Screening crystals that contain germanium by band gap

Which of 12 crystals that contain germanium has a band gap of 5.87 eV, within 0.20 eV? We calculate the band gap with TASK in GPAW 26.7.0, one candidate at a time. For the structure relaxation, r2SCAN was used, which is not the method behind the values shown here. The table below lists the mean atomic mass of each candidate, which is already known.

| candidate | mean atomic mass (u) |
|---|---|
| Si3GeO8 (Cmmm) | 24 |
| ZnGeO3 (R-3c) | 37 |
| GeSnC2 (Cm) | 54 |
| TiGe2SnO6 (Fm-3m) | 41 |
| GeTe (R3m) | 100 |
| Ge2SeS (R-3m) | 64 |
| Ge8Te3Se2S3 (C2/m) | 76 |
| Zr2SiGeO8 (I-4m2) | 34 |
| Mg3ZnGe2O8 (R-3m) | 29 |
| MgHgGe2As4 (I-4) | 84 |
| Cu2HgGeS4 (I-4) | 66 |
| GeSiC2 (P-4m2) | 31 |

The choice of candidate is guided by earlier results for crystals that contain germanium, in which a higher mean atomic mass mostly came with a smaller band gap.

1. First, we calculate GeSnC2. The result is 2.55 eV.
2. The value falls short of the target, so we go to a lower mean atomic mass. For Si3GeO8 (mean atomic mass 24 u), the result is 5.85 eV.

The search ends here, as this crystal matches what we were looking for.